The search concerns which of 9 crystals that contain praseodymium has a net spin moment per atom of 0.30 μB to within 0.04 μB. Candidates are evaluated one by one using PBE in FLEUR.

For each candidate, the density of states near the Fermi level obtained in earlier calculations is summarised in the table below.

| candidate | structure | DOS within 0.2 eV of the Fermi level (states/eV per atom) |
|---|---|---|
| PrYAl4 | F-43m | 2.783 |
| PrSbTe | P4/nmm | 4.449 |
| Pr3InC | Pm-3m | 5.622 |
| PrLuSn6 | P4/mmm | 1.907 |
| Pr3CdC | Pm-3m | 5.828 |
| Pr3ZnC | Pm-3m | 5.625 |
| Pr2CuO4 | I4/mmm | 2.825 |
| Pr3AlC | Pm-3m | 5.355 |
| PrTl3 | Cu3Au type | 1.478 |

The choice of candidates is guided by earlier results for crystals that contain praseodymium, in which those with a higher density of states near the Fermi level mostly show a larger net spin moment per atom.

The search begins with Pr3InC, for which a net spin moment per atom of 1.26 μB is calculated.

As the result is too high, PrLuSn6 is calculated next, its density of states near the Fermi level of 1.907 states/eV per atom being lower. It yields 0.30 μB.

With this value, the target of 0.30 μB is reached, and this crystal was taken as the answer after two runs.